Finding a crystal with a target effective hole mass among crystals of four elements

Among 9 crystals of four elements, which has an effective hole mass of 0.214 mₑ, within 0.020 mₑ? To find out, we calculated the effective hole mass of one candidate at a time with LDA in GPAW.

For each candidate, the band gap is already known from earlier calculations, as listed below.

| candidate | structure | band gap (eV) |
|---|---|---|
| Ba2ZrHfO6 | Fm-3m | 3.3 |
| GaBAsP | R3m | 0.5 |
| Al4Bi2SbAs | P-42m | 0.4 |
| Ca2Mg3CdSb4 | Cm | 0.5 |
| SrCaZnN2 | Cmcm | 0.9 |
| Mg8Te2Se3S3 | P3m1 | 1.3 |
| Al2Cu2Se3S | C2 | 1.2 |
| Li2CdSnS4 | I-42m | 1.8 |
| BeCd2Te2S | I-4m2 | 0.9 |

The choice is guided by earlier results for crystals of four elements: those with a larger band gap mostly also have a larger effective hole mass.

1. The search begins with SrCaZnN2. Its effective hole mass is 0.772 mₑ.
2. Since the result is too high, we moved to a smaller band gap and calculated GaBAsP (0.5 eV), obtaining 0.220 mₑ.

This crystal satisfies the target of 0.214 mₑ, which ends the search.